# Matching a wanted formation energy within a set of crystals that contain aluminium

Among 10 crystals that contain aluminium, we look for one with a formation energy of -1.455 eV/atom, to within 0.050 eV/atom. Each candidate is calculated in turn with MS2, using GPAW.

From earlier calculations we already know the mean nearest-neighbour distance of every candidate. They are collected here.

```json
[
  {"candidate": "ScAlN2", "structure": "P3m1", "mean nearest-neighbour distance (Å)": 1.94},
  {"candidate": "AlNi", "structure": "CsCl type", "mean nearest-neighbour distance (Å)": 2.48},
  {"candidate": "GaAlP2", "structure": "R3m", "mean nearest-neighbour distance (Å)": 2.37},
  {"candidate": "AlAs", "structure": "zinc blende", "mean nearest-neighbour distance (Å)": 2.46},
  {"candidate": "AlN", "structure": "wurtzite", "mean nearest-neighbour distance (Å)": 1.89},
  {"candidate": "Al2Au", "structure": "antifluorite", "mean nearest-neighbour distance (Å)": 2.60},
  {"candidate": "TiAl2W", "structure": "Cmmm", "mean nearest-neighbour distance (Å)": 2.74},
  {"candidate": "Al2Pt", "structure": "antifluorite", "mean nearest-neighbour distance (Å)": 2.56},
  {"candidate": "AlSiP", "structure": "P3m1", "mean nearest-neighbour distance (Å)": 2.33},
  {"candidate": "TiTaAl2", "structure": "Cmmm", "mean nearest-neighbour distance (Å)": 2.81}
]
```

Earlier results for crystals that contain aluminium show that those with a larger mean nearest-neighbour distance mostly have a higher formation energy, and this guides the choice.

Our first choice is TiTaAl2. The result is -0.331 eV/atom. Too high. The next candidate, AlN, has a smaller mean nearest-neighbour distance of 1.89 Å and gives -1.478 eV/atom. This crystal satisfies the requirement, and we can stop after two runs.